The task is to identify which of 14 crystals that contain barium has a formation energy within 0.08 eV/atom of -3.44 eV/atom, calculating the formation energy with r2SCAN in the unnamed plane-wave code for one candidate at a time. Earlier calculations already provide the volume per atom for each candidate. These values are:

```
candidate                structure  volume per atom (Å³)
Ba4CaZr5O15                   Cmmm                14.674
BaWO4                       I4_1/a                16.834
Ba2Ag2O3                      C2/m                22.742
Ba2Sc3GaO8                      P3                17.871
BaZr2SnO6                     Pmm2                14.763
Ba2LaTaO6                      R-3                16.197
Ba2HfSe4                    I4/mmm                31.261
BaNbO3            cubic perovskite                13.784
Ba2MgAs2                    Cmc2_1                32.759
Ba2Sr2HfTi2NbO12             P-4m2                13.162
BaSr5O6                      P-62m                17.515
BaLaCu2O6                   P4/mmm                11.759
BaTiAg2S4                     I222                24.166
BaHf2PbO6                     Imm2                14.471
```

Earlier results show a trend for crystals that contain barium. Those whose volume per atom is larger mostly have a higher formation energy, and this guides the selection. The search begins with BaSr5O6, which gives -2.85 eV/atom. Too high. Next is Ba2Sr2HfTi2NbO12, whose volume per atom is smaller at 13.162 Å³. Result: -3.39 eV/atom. This is the crystal the search was looking for.